# The band gap of crystals of space group P1 and the search for a target value

In this section I try to find which of 9 crystals of space group P1 has a band gap of 0.81 eV to within 0.09 eV, calculating the band gap of one candidate after another with PBEsol in GPAW 26.7.0. The following table summarises the mean nearest-neighbour distance of each candidate as known from earlier calculations.

```
candidate       mean nearest-neighbour distance (Å)
Ti3GeN4O2                                     1.824
HfSi2Ge2SnN8                                  1.807
Te4Se5                                        2.606
Ge2BiSbTe5                                    2.854
Ga4Te3Se2S                                    2.449
AlGa3TeSeS2                                   2.379
Zn3CdSi2Ge2O12                                1.867
AlGa3In2Sb3As3                                2.557
KCrSbAsS7                                     2.359
```

Previous results for crystals of space group P1 reveal a tendency for a larger mean nearest-neighbour distance to accompany a smaller band gap, and the candidates were chosen with this in mind.

I started with Ti3GeN4O2, and its band gap comes out as 2.23 eV. Because the last result is too high, Ga4Te3Se2S was taken next, as its mean nearest-neighbour distance of 2.449 Å is larger, and the calculation gives 0.99 eV. A linear estimate from the last two results places the target near a mean nearest-neighbour distance of 2.540 Å. Among the candidates left, AlGa3In2Sb3As3 is closest at 2.557 Å, and its result is 0.00 eV. Because none of the untried candidates has a mean nearest-neighbour distance between 2.449 Å and 2.557 Å, which is where the results and the search rule place the wanted crystal, we stopped after three runs. The closest value belonged to Ga4Te3Se2S, namely 0.99 eV.